Screening crystals that contain lithium for a target formation energy

Which of 10 crystals that contain lithium has a formation energy of -0.7140 eV/atom, within 0.0800 eV/atom? The formation energy is calculated for one candidate at a time, with PBEsol in Quantum ESPRESSO. The table below shows the volume per atom for each candidate. The values come from earlier calculations.

```
candidate,structure,volume per atom (Å³)
KLiNb2O6,R32,11.9
LiGaO2,P4_12_12,11.2
Li6ZnCu,P-6m2,15.4
Li2PbBiN,P4mm,19.0
Li4Au2SiSn,R3m,15.1
LiPb,Fd-3m,24.6
Li3As,P6_3/mmc,15.7
Li7Mn4IrO12,C2,8.6
SrLi4Se2Cl2,P4/mmm,23.3
Li2Mg,cubic Laves,19.7
```

We choose candidates using a trend in earlier results for crystals that contain lithium. In these, the formation energy is mostly higher when the volume per atom is larger. For LiGaO2, the first candidate, the calculated formation energy is -2.0636 eV/atom. Too low. A crystal with a larger volume per atom is next. Li2Mg has 19.7 Å³ and gives -0.0058 eV/atom. By a linear estimate, the target needs a volume per atom of about 16.8 Å³. Among the remaining crystals, Li3As is closest at 15.7 Å³. Its result is -0.7156 eV/atom. This matches the target of -0.7140 eV/atom. The search stops with this crystal.